This section determines the biaxial strain in the (0001) plane that brings the minimum direct gap of Si5GeN8 (R-3m) to 3.58 eV, to within 0.02 eV, using HSE06@PBE as implemented in GPAW. All structures had first been relaxed using PBE, and these calculations start from the relaxed geometries. Calculations are available only at the settings 0, +0.8, +1.6 and +2.4 %.

The search begins at 0 %, where the result is 3.63 eV.

First run: extreme setting, value too high. Only the settings on one side remain, so +0.8 % comes next. Result: 3.52 eV. Although the target of 3.58 eV lies between the results for 0 % and +0.8 %, which are adjacent settings, neither result is within the tolerance. Of the two, 0 % comes closest, giving 3.63 eV. Interpolating linearly between them, the target would be reached at about +0.36 %.